## Screening crystals of space group Pm for a given band gap

This section looks for a band gap of 1.363 eV, within 0.050 eV, among 11 crystals of space group Pm. We compute the band gap of each candidate separately, with PBE in SIESTA.

The formation energy of each candidate is known from earlier calculations. The values are listed below.

```
candidate     formation energy (eV/atom)
MgZn2CdSe4                        -0.796
AlIn3Sb2As2                       -0.207
Mn3HgSeS3                         -0.542
Ti5Ni3Si8                         -0.556
Sn2Pb2Te2SeS                      -0.449
BaSrTi2O6                         -3.348
Fe3Ni3AsP2                        -0.350
Zn8Te3Se2S3                       -0.566
Ti3Al4Pt                          -0.505
TaNbAs2O10                        -1.724
AlIn3As2P2                        -0.314
```

The choice follows a trend seen in earlier results for crystals of space group Pm. Those with a higher formation energy mostly have a smaller band gap.

We start with AlIn3As2P2. The calculated band gap is 0.391 eV.

Too low. The next candidate should have a lower formation energy. MgZn2CdSe4, at -0.796 eV/atom, gives 1.347 eV.

This is the crystal that was sought.